At which biaxial strain in the (001) plane does the strain normal to the plane of InCuTe2 (I-42d) reach 1.316 %, within 0.200 %? We answer this with calculations using PBEsol in VASP. We can only run the calculations at the following settings: -2, -1, +1 and +2 %. Values in between are not available.

We start at +1 % and get -1.248 %. The value so far is too low. Since a crystal that is stretched in a plane usually gets thinner across it, the next run uses -2 %, and it gives 2.463 %.

With a straight line through the two latest results, we expect the target near -1.1 %. The nearest setting we have is -1 %, and there we get 1.235 %. This result is within the tolerance, and we are done after three runs.

To sum up, this table shows each run we made, in the same order as in the text.

```
strain (%)	normal strain (%)
1	-1.248
-2	2.463
-1	1.235
```